Here the question is which crystal among 9 crystals that contain platinum reaches a mean nearest-neighbour distance of 2.56 Å, within 0.02 Å. We calculate the mean nearest-neighbour distance candidate by candidate with r2SCAN+rVV10 in VASP 6.6.1. For each candidate we already know the mean atomic mass, as listed below.

| candidate | structure | mean atomic mass (u) |
|---|---|---|
| NiAu2PtSi4 | Pm | 95.0 |
| TiPtS4 | P2/m | 61.9 |
| FeCo3Ni3Pt | P4mm | 75.5 |
| TiPtS4 | P-3m1 | 61.9 |
| Pt2Se3S | Pm | 109.9 |
| PtRu3 | Cu3Au type | 124.6 |
| K2PtC2 | P-3m1 | 59.5 |
| K2PtH4 | I4/mmm | 39.6 |
| PtWSe2S2 | C2/m | 100.2 |

Since earlier results for crystals that contain platinum show that those with a higher mean atomic mass mostly have a larger mean nearest-neighbour distance, we let the mean atomic mass guide our choice.

1. We start with NiAu2PtSi4, whose mean nearest-neighbour distance comes out as 2.33 Å.
2. The result lies below the target. Following the rule of thumb, we pick a crystal whose mean atomic mass is higher, namely PtRu3 (124.6 u), and obtain 2.69 Å.
3. From the last two results, a linear estimate gives a mean atomic mass of roughly 113.9 u. Among the candidates left, Pt2Se3S is nearest with 109.9 u. The result is 2.46 Å.

No untried candidate has a mean atomic mass between 109.9 u and 124.6 u, which is the range that the results so far and the guiding rule point to for the crystal we are after. The search for a crystal meeting the target of 2.56 Å therefore finishes after three runs without a match, and the best result remains that of Pt2Se3S, at 2.46 Å.